The task is to find the biaxial strain in the (0001) plane at which MgZnSe2 (P3m1) has a volume per atom of 24.40 Å³. A deviation of 0.05 Å³ is allowed. Each run uses PBEsol in VASP. The calculations can be done only at -1.6, -0.8, 0, +0.8 and +1.6 %.

We start at 0 %. The result is 24.26 Å³. So far the result is too low. Since stretching a crystal usually gives it more volume, we move to +0.8 %. The result is 24.49 Å³. The target, 24.40 Å³, falls between the results for 0 % and +0.8 %. No setting lies between these two. Neither result is close enough. The best available is +0.8 %, which gives 24.49 Å³. Linear interpolation puts the target at about +0.49 %.